This search covers 14 crystals of space group P4/mcc. The target is a formation energy of −3.14 eV/atom, within 0.10 eV/atom. We run MACE-MPA-0 in MACE for one candidate at a time. Earlier calculations provide one more number per candidate, the mean nearest-neighbour distance. See the table.

| candidate | mean nearest-neighbour distance (Å) |
|---|---|
| Nb4NiSi | 2.599 |
| Nb4WSi | 2.644 |
| La2AlGaO6 | 2.047 |
| Sr2HfSnO6 | 2.191 |
| TaCl4 | 2.547 |
| Sr2NbRuO6 | 2.141 |
| Sr2HfTaO6 | 2.170 |
| NbTe4 | 2.899 |
| Sr2TiIrO6 | 2.109 |
| TaTe4 | 2.894 |
| Mn4CoP | 2.265 |
| CoW4P | 2.465 |
| Sr2HfTiO6 | 2.130 |
| Sr2TiRuO6 | 2.110 |

Earlier results for crystals of space group P4/mcc show a pattern. Those with a larger mean nearest-neighbour distance mostly have a higher formation energy. This guides our choice. Candidate 1 is CoW4P. We get a formation energy of −0.08 eV/atom. The result is too high, so we go to a smaller mean nearest-neighbour distance. The next candidate is La2AlGaO6 (mean nearest-neighbour distance 2.047 Å). We get −3.14 eV/atom. This matches the target of −3.14 eV/atom. The search ends here.